For MoS2 (P6_3/mmc), we look for the strain along [11-20] under uniaxial stress that gives a density of 4.91 g/cm³, to within 0.01 g/cm³. Each run is a rev-vdW-DF2 calculation in VASP 6.6.1. The choice is restricted to -1, 0, +1 and +2 %, since these are the only settings at which a run can be made.

The first run, at 0 %, gives 4.97 g/cm³. So far the value is too high. Physics gives a clear hint here: stretching a crystal usually lowers its density. Following that hint, we move to +1 % and obtain 4.94 g/cm³. By a straight-line estimate from the two latest runs, we need about +2.0 %. The closest setting is +2 %, which gives 4.91 g/cm³. This meets the tolerance, and no further runs are needed.